At which strain along [0001] under uniaxial stress does the volume per atom of AlSb (wurtzite) come to 28.423 Å³, to within 0.030 Å³? Calculations with revPBE+D3(BJ) in CP2K are used to answer this. Calculations are available only at the following settings: -2.25, -1.5, -0.75 and 0 %.

The initial setting is 0 %, and the corresponding result is 28.471 Å³. So far the result is too high. It is known that stretching a crystal usually gives it more volume. The search therefore moves to -1.5 %, which yields 28.211 Å³. Between -1.5 % and 0 % the value passes through the target, so a run at -0.75 % is made in that interval. It returns 28.341 Å³. Between the neighbouring settings -0.75 % and 0 % the result passes the target of 28.423 Å³, but neither setting comes within the tolerance. The setting 0 % gives the closest value, 28.471 Å³. Interpolating linearly, the target would be reached at roughly -0.28 %.

A complete list of the runs, arranged in the order in which they were made, is given in the table below.

```
strain (%)  volume per atom (Å³)
0                         28.471
-1.5                      28.211
-0.75                     28.341
```